For GaInP2 (P-4m2), find the biaxial strain in the (001) plane that gives a band gap of 1.26 eV, to within 0.01 eV. You compute each setting with MS2 in VASP. The crystal structures were relaxed with PBE before these calculations. Only the settings -1.5, 0, +1.5 and +3 % are available for runs.

The first run, at 0 %, gives 1.20 eV. The result falls short of the target. A second run at +3 % shows the direction and gives 0.97 eV. The value moved away from the target. You switch to -1.5 % on the other side and get 1.26 eV. This lies within the tolerance, so the search stops.